Target: a mean nearest-neighbour distance of 2.143 Å for GeSnO2 (P4/nmm), within 0.002 Å. Calculations with r2SCAN+rVV10 in VASP search over biaxial strain in the (001) plane. Runs can be made at -0.8, 0, +0.8 and +1.6 % and at no other settings.

Run one: 0 %, with 2.139 Å. Because stretching a crystal usually moves its atoms apart, a value that is too low points to +1.6 %. That setting gives 2.156 Å. One side of the target is at 0 %, the other at +1.6 %. The run at +0.8 %, between them, gives 2.148 Å. The target of 2.143 Å lies between the results for 0 % and +0.8 %, the two neighbouring settings, and is matched by neither within tolerance, so no setting is found. 0 % is closest, with 2.139 Å. A linear estimate between them gives about +0.36 %.